The biaxial strain in the (0001) plane is varied until the density of ScAlInN3 (P3m1) lies within 0.009 g/cm³ of 5.988 g/cm³. The density is obtained with PBEsol in ABINIT. Only the settings -1, -0.5, 0, +0.5 and +1 % are available for calculation.

Starting at 0 %, the result is 5.921 g/cm³. The last result was too low. The relevant physical fact is that stretching a crystal usually lowers its density. Accordingly, -0.5 % was chosen next. This run gave 5.967 g/cm³. A larger step in the same direction is needed. The run at -1 % gives 6.014 g/cm³. No available setting meets the target of 5.988 g/cm³ within the tolerance. The target falls between the results for -1 % and -0.5 %, which are adjacent settings. Of these two, -0.5 % comes closest, with 5.967 g/cm³. Linear interpolation places the target at about -0.72 %.